Let me now determine at which share of In replaced by Sc the volume per atom of LaInO3 (Pnma) equals 13.481 Å³ to within 0.040 Å³. I calculate it with MACE-MPA-0+D3(BJ), running MACE 0.3.16. Runs are possible at 0, 25, 50, 75 and 100 %, and at no other settings.

Starting at 100 %, I find 13.259 Å³. My first run used a setting at one end of the range, and the value came out too low. That leaves settings on one side only, so I try 50 % next, which gives 13.691 Å³. A linear estimate based on the last two runs points to about 74 %. At 75 %, the nearest available setting, the result is 13.477 Å³. This is close enough to the target of 13.481 Å³, and the search ends after three runs.